Screening crystals that contain strontium by entropy at 298 K

Find one of 10 crystals that contain strontium whose entropy at 298 K is 26.75 J/(K·mol of atoms), within 1.00 J/(K·mol of atoms). You compute the candidates one after another using PBEsol in VASP 6.6.1.

The table below lists the volume per atom of each candidate, taken from earlier calculations.

```
candidate,structure,volume per atom (Å³)
SrAg2Ge2,I4/mmm,20.8
Sr3SbN,Pm-3m,27.2
SrMo2PbO8,I-4,14.6
SrZn2As2,P-3m1,21.9
BaSr3,Fm-3m,53.0
BaSr,CsCl type,55.0
SrCaRu4P4,Cmmm,16.5
Sr3Ca,Cu3Au type,48.9
Sr3BiN,Pm-3m,27.8
SrRu2As2,I4/mmm,19.1
```

Earlier results for crystals that contain strontium show that a larger volume per atom mostly goes with a higher entropy at 298 K. We use this to choose the next candidate.

For Sr3SbN, the first candidate, you obtain 39.23 J/(K·mol of atoms). That is too high, so the next candidate has a smaller volume per atom: SrCaRu4P4, with 16.5 Å³. It gives 26.40 J/(K·mol of atoms). That matches the target of 26.75 J/(K·mol of atoms), and the search ends after two runs.